**Finding a target maximum atomic spin moment in films with (001) faces that contain oxygen**

This search covers 8 films with (001) faces that contain oxygen. The target is a maximum atomic spin moment of 1.61 μB, within 0.06 μB, and each candidate gets its own PBE run in GPAW. We already have the mean nearest-neighbour distance of every candidate from earlier calculations. The table shows them.

```
candidate	crystal structure	film	mean nearest-neighbour distance (Å)
Sr2MnO4(001)	–	12 Å, Sr at the surface	2.112
Sr2FeO4(001)	–	12 Å, Sr at the surface	2.109
SrCaMnO4(001)	–	12 Å, Ca at the surface	2.083
SrFePbO4(001)	–	12 Å, Pb at the surface	2.093
MnFeO2(001)	I4_1/amd	6.7 Å	2.153
SrCdFeO4(001)	–	12 Å, Cd at the surface	2.079
NiWO4(001)	P2/c	9.9 Å	1.849
Sr3Mn2O5(001)	–	13 Å, Mn at the surface	2.295
```

Earlier results for films with (001) faces that contain oxygen show that a larger mean nearest-neighbour distance mostly goes with a larger maximum atomic spin moment. This guides the choice.

We start with Sr3Mn2O5(001), which gives 4.37 μB.

This is too high, so we pick a crystal with a smaller mean nearest-neighbour distance: NiWO4(001), at 1.849 Å. It gives 1.58 μB.

The result meets the target of 1.61 μB, so this is our crystal.